**A band gap target and a screen of crystals that contain lead**

Among 15 crystals that contain lead, which one reaches a band gap of 2.456 eV, within 0.100 eV? Candidates are calculated one by one with r2SCAN in VASP. Structures came from an earlier relaxation with PBEsol.

The mean atomic mass is already known for every candidate, as listed below.

\begin{tabular}{lrr}
\hline
candidate & structure & mean atomic mass (u) \\
\hline
HfTi2Pb3O9 & P4/mmm & 69 \\
SnPbSeS & Pmm2 & 109 \\
Sr2SnPbO6 & I4/m & 60 \\
Rh3Pb2S2 & R-3m & 112 \\
TiNbPb2Se6 & P-3m1 & 103 \\
Pb2SbAs3O12 & P312 & 53 \\
VPbN2 & R-3m & 72 \\
CdSnPbTe3 & Cm & 137 \\
ZrHfPb2O6 & P4/mmm & 78 \\
Ge2PbSe3 & Immm & 98 \\
CsPbBrCl2 & P4/mmm & 98 \\
Ti2SnPbO6 & Fm-3m & 52 \\
Ti2SnPb3O9 & Cmm2 & 65 \\
GePb3 & C2/m & 174 \\
CaZrTiPbO6 & Pm & 48 \\
\hline
\end{tabular}

The choice is guided by a trend seen in earlier results for crystals that contain lead: a higher mean atomic mass mostly goes with a smaller band gap. I began with VPbN2 and got a band gap of 0.000 eV. Since the result is below the target, I picked CaZrTiPbO6, with a lower mean atomic mass of 48 u, and got 3.306 eV. A straight line through the last two results puts the target at a mean atomic mass of about 54 u. Of those left, Pb2SbAs3O12 comes nearest (53 u), and it gives 2.402 eV. Close enough: this is the crystal that was wanted.